At which biaxial strain in the (001) plane does the mean nearest-neighbour distance of MgHgPb2As4 (I-4) reach 2.6557 Å, within 0.0006 Å? This question is answered by calculations with r2SCAN in VASP. Runs are available at -0.5, 0, +0.5 and +1 % and at no other settings.

Starting at 0 %, the value comes out as 2.6516 Å. Because the current value is too low and stretching a crystal usually moves its atoms apart, the setting is moved accordingly. The run at +0.5 % gives 2.6557 Å. With this value the target of 2.6557 Å is met within the tolerance, and the search is finished.